# Matching a desired effective electron mass within a set of crystals that contain oxygen

This search goes through 15 crystals that contain oxygen to find one with an effective electron mass of 0.889 mₑ within 0.060 mₑ. The calculations use vdW-DF in SIESTA 5.4.2, one crystal at a time. The crystal structures used here had been relaxed beforehand with r2SCAN.

Earlier calculations provide the band gap for every candidate, as summarised below.

| candidate | band gap (eV) |
|---|---|
| Zr3HfO8 (P1) | 3.7 |
| BaHf2PbO6 (P4/mmm) | 3.6 |
| LaScAl2O6 (Imm2) | 3.7 |
| GaInAg2O4 (C2/m) | 0.6 |
| GaInCu2O4 (C2/m) | 0.7 |
| ZrHfO4 (R-3m) | 3.5 |
| ScInO3 (R3c) | 3.0 |
| VZnO3 (Cmcm) | 1.1 |
| NbVAg2O6 (Fm-3m) | 0.4 |
| HfTiO4 (R-3m) | 1.6 |
| HfSiO4 (R-3m) | 1.8 |
| HfSnO4 (R-3m) | 2.4 |
| ScInO3 (R32) | 3.1 |
| KBaGeO3F (P-6m2) | 3.0 |
| Sc3GaO6 (R3) | 4.3 |

The choice of candidates is guided by earlier results for crystals that contain oxygen, in which a larger band gap mostly came with a larger effective electron mass.

Starting with Sc3GaO6, we obtain an effective electron mass of 1.905 mₑ. That is above the target, so we choose HfSiO4, whose band gap of 1.8 eV is smaller. It gives 0.879 mₑ. The search is complete after two runs, with this crystal as the result.